Among 9 crystals that contain gallium, the question is which has a minimum optical phonon frequency of 92.21 cm⁻¹, within 4.00 cm⁻¹. To answer it, candidates are calculated in turn with PBEsol in VASP.

Previous calculations provide the bulk modulus of each candidate. They are listed in the table below.

```
candidate	bulk modulus (GPa)
Ga3InCd2O8 (R-3m)	160
AlGa2InSb4 (R3m)	49
Zn2GaCuS4 (I-42m)	83
AlGa2InSb4 (Amm2)	49
MgGa2GeN4 (I-4)	174
SrGa2Pt3 (P6/mmm)	144
GaIn3As4 (P-4m2)	58
MgGaN (P4/nmm)	112
GaPd (P2_13)	157
```

Earlier data on crystals that contain gallium show a tendency that helps here. Those with a higher bulk modulus mostly also have a higher minimum optical phonon frequency, and the next candidate is chosen accordingly.

The first calculation, for SrGa2Pt3, gives a minimum optical phonon frequency of 49.40 cm⁻¹. Because this is too low, we try MgGa2GeN4, which has a higher bulk modulus (174 GPa), and obtain 199.84 cm⁻¹. A straight line through the last two results puts the target at a bulk modulus of about 153 GPa. Of the candidates left, GaPd comes nearest (157 GPa), and it gives 99.55 cm⁻¹. The search stops here without a result. Applied to the results so far, the rule used in this search narrows the bulk modulus of the wanted crystal to the interval from 144 GPa to 157 GPa. No untried candidate lies in that interval. The closest computed value is 99.55 cm⁻¹, which is that of GaPd.